The target is a surface energy of 1.04 J/m², within 0.05 J/m². There are 12 films with (110) faces to choose from. Each is calculated in turn with rigid-ion Morse in LAMMPS 22 Jul 2025.

The table below shows the mean nearest-neighbour distance for each candidate. The values come from earlier calculations.

```
candidate      crystal structure    film  mean nearest-neighbour distance (Å)
TiSiO4(110)               I4_1md   6.6 Å                               1.6777
BaSrO2(110)               P4/mmm  10.9 Å                               2.6160
ZrTiO4(110)                 C2/m  10.9 Å                               1.9287
Li2O(110)           antifluorite  14.7 Å                               1.9836
NiO(110)               rock salt   7.4 Å                               2.0385
SiGeO4(110)               I4_1md   6.5 Å                               1.6889
Mg3Zn2O5(110)             I4/mmm   6.4 Å                               2.0872
ZrSiO4(110)             I4_1/amd   9.4 Å                               1.6918
SnSiO4(110)             I4_1/amd   9.3 Å                               1.6909
MgZn2O3(110)              Cmc2_1   9.7 Å                               1.9369
TiSnO4(110)               I4_1md   7.1 Å                               1.8987
Li2SiO3(110)              Cmc2_1   9.2 Å                               1.6743
```

For films with (110) faces, earlier results link the mean nearest-neighbour distance and the surface energy. A larger mean nearest-neighbour distance mostly means a lower surface energy. The choice of candidates follows this rule.

The first candidate is NiO(110). Its surface energy comes out at 2.07 J/m². Since the value is too high, we move to a larger mean nearest-neighbour distance. The candidate is BaSrO2(110) (2.6160 Å), which gives 0.53 J/m². Since the value is too low, we move to a smaller mean nearest-neighbour distance. The candidate is Mg3Zn2O5(110) (2.0872 Å), which gives 1.06 J/m². The result is close enough to the target of 1.04 J/m². This crystal is the answer, found after three runs.